Suppose we want the volume per atom of Mg3BN3 (P4/mmm) to be 10.26 Å³, within 0.03 Å³. At which biaxial strain in the (001) plane does this happen? We find out through calculations with r2SCAN, run in VASP. Only -2, -1, 0, +1 and +2 % are available as settings for the runs, and any answer must be chosen from among them.

Our first calculation, at 0 %, yields 10.61 Å³.

Since the result so far is too high and since stretching a crystal usually gives it more volume, the sensible next step is −2 %. Running it gives 10.27 Å³.

The result lies within the tolerance, which means the search is finished. Reaching 10.26 Å³ took two runs.